**Searching crystals of space group Amm2 that contain lead for a chosen maximum zone-centre phonon frequency without LO shift**

Question: which of 8 crystals of space group Amm2 that contain lead has a maximum zone-centre phonon frequency without LO shift of 223.78 cm⁻¹, within 10.00 cm⁻¹? We calculate the maximum zone-centre phonon frequency without LO shift one candidate at a time, using SevenNet-l3i5 in SevenNet.

We already have mean nearest-neighbour distances for all candidates from earlier calculations. They are listed below.

<table>
<tr><th>candidate</th><th>mean nearest-neighbour distance (Å)</th></tr>
<tr><td>Ba3Ti2PbO9</td><td>2.1490</td></tr>
<tr><td>Mg14SiPb</td><td>3.0904</td></tr>
<tr><td>Ba2TiPbO6</td><td>2.1424</td></tr>
<tr><td>RuPbSO3</td><td>2.0727</td></tr>
<tr><td>KScPb2O6</td><td>2.1810</td></tr>
<tr><td>Sr2TiPbO6</td><td>2.0770</td></tr>
<tr><td>Ca2TiPbO6</td><td>2.0094</td></tr>
<tr><td>CaTi2PbSeO5</td><td>2.0488</td></tr>
</table>

For crystals of space group Amm2 that contain lead, earlier results link mean nearest-neighbour distance and maximum zone-centre phonon frequency without LO shift. As the mean nearest-neighbour distance rises, the maximum zone-centre phonon frequency without LO shift usually falls. The choice follows that link.

For Sr2TiPbO6, the first candidate, we get 701.41 cm⁻¹. Since the value is too high, we look for a larger mean nearest-neighbour distance. Mg14SiPb has 3.0904 Å. It gives 224.24 cm⁻¹. The result is close enough to the target. So this crystal is the one we wanted.